**Search among crystals that contain tin for a target density**

To identify which of 9 crystals that contain tin had a density of 5.85 g/cm³ within 0.07 g/cm³, the candidates were calculated individually with PBE+D3(BJ) in VASP. The table below gives the known mean atomic mass of each candidate.

| candidate | structure | mean atomic mass (u) |
|---|---|---|
| Sn3N4 | P6_3/m | 59 |
| WSn3S8 | Imm2 | 66 |
| VSn2Se4S2 | C2/m | 74 |
| W3SnTe4S4 | P3m1 | 109 |
| Sn4Te3Se5 | Cm | 104 |
| GeSn | Pmma | 96 |
| La3Sn | Cu3Au type | 134 |
| HfSnSeS3 | Cm | 79 |
| GeSnBi4Se8 | Cm | 119 |

Earlier results for crystals that contain tin showed that those with a higher mean atomic mass mostly had a higher density, and this guided the choice of candidates.

The search began with W3SnTe4S4, which gave a density of 8.32 g/cm³.

The value lay above the target, so the search moved to a lower mean atomic mass. For Sn3N4, with 59 u, the calculation gave 5.80 g/cm³.

This result identified the crystal that had been sought, after two runs.